At what strain along [111] under uniaxial stress does the uniaxial stress of BaZrO3 (cubic perovskite) reach 2.54 GPa, to within 0.50 GPa? Calculations with PBEsol in VASP answer the question. The calculations can only be run at a fixed set of settings, however: -2.4, -1.2, +1.2 and +2.4 %.

At -2.4 %, the starting point, the result is -5.51 GPa. Because more stretching needs more tensile stress, a value that is too low points towards -1.2 %. Running that setting yields -2.71 GPa.

The linear estimate from the two latest runs is about +1.1 %. Running at +1.2 %, the nearest possible setting, gives 2.62 GPa. The result is within the tolerance, so the search finishes after three runs.